**The longitudinal speed of sound of crystals that contain magnesium and the choice of a crystal**

The search covers 11 crystals that contain magnesium, with a longitudinal speed of sound of 3.49 km/s, within 0.20 km/s, as the aim. One candidate at a time is calculated with PET-MAD-S 1.6 in UPET 0.3.1.

For each candidate the volume per atom is known from earlier calculations and appears in the following table.

```
candidate       structure  volume per atom (Å³)
MgZn2Cd3S6           P3m1                  22.9
Mg3Te2Se             C2/m                  24.3
Mg3Zn2CdSe3S3          Cm                  23.7
MgBe7C4             P-43m                   7.5
MgHg4Te3Se2         I-4m2                  32.4
Mg3ZnSi2Sn2N8          C2                  12.1
MgPb2Se3            P-3m1                  26.4
MgIn4CuS8           F-43m                  21.7
MgHf3N4             Pm-3m                  11.3
Mg6SeS5              P31m                  23.3
Mg2Zn3Cd2HgTe8         Cm                  32.2
```

Earlier results for crystals that contain magnesium show that those with a larger volume per atom mostly have a lower longitudinal speed of sound. The choice of candidate follows this rule. The search starts with Mg6SeS5, which gives 5.97 km/s. Too high. Moving to a larger volume per atom, the next candidate is Mg2Zn3Cd2HgTe8 (32.2 Å³), which gives 3.38 km/s. The result meets the target of 3.49 km/s within the tolerance, so this is the crystal sought.